Calculations with PBEsol in VASP 6.6.1 are used to answer one question: at which pressure does BaClF (P4/nmm) reach a minimum direct gap of 5.220 eV, within 0.009 eV? Only a fixed set of settings can be run: 0, 1.5, 3 and 4.5 GPa.

We start at 3 GPa. The result is 5.105 eV.
The result is too low, but one point alone does not show the direction. A second run at 4.5 GPa gives 5.045 eV.
Drawing a straight line through the last two results, we expect the target near 0.1 GPa. We run at 0 GPa, the closest setting available, and obtain 5.225 eV.
The result lies within the tolerance, so no further runs are needed.

For reference, all of these runs are collected in the table that follows. They appear in the order in which they were carried out.

| pressure (GPa) | minimum direct gap (eV) |
|---|---|
| 3 | 5.105 |
| 4.5 | 5.045 |
| 0 | 5.225 |